We wish to determine the biaxial strain in the (0001) plane for which YAlO3 (R-3c) has a mean nearest-neighbour distance of 1.979 Å, allowing a tolerance of 0.001 Å. Each trial is a calculation with PET-MAD-S 1.6, carried out in UPET. Only the settings 0, +0.5, +1 and +1.5 % may be used for runs. Intermediate values are not accessible.

The first run, at +0.5 %, gives 1.967 Å. As the value found so far is too low and stretching a crystal usually moves its atoms apart, the search continues with +1 %. The result at this setting is 1.973 Å. Drawing a straight line through the two most recent points, we expect the target at roughly +1.50 %. The closest setting we can use is +1.5 %. It gives 1.979 Å. The result therefore meets the target within the tolerance. In total, three runs were needed.